At which pressure does the density of states near the Fermi level of Na (bcc) reach 0.417 states/eV per atom, within 0.005 states/eV per atom? To answer this, calculations with PBEsol in the unnamed plane-wave code are run at several settings. A run is possible at each of 0, 2, 4 and 8 GPa, and these are the only settings we can use.

The search opens with a run at 0 GPa, and the result is 0.460 states/eV per atom. The first run already used a setting at one end of the available range, and its value came out too high. Only settings on one side of it are therefore left to try, so the search moves on to 2 GPa, which gives 0.414 states/eV per atom. This meets the target of 0.417 states/eV per atom within the tolerance, and so the search is finished.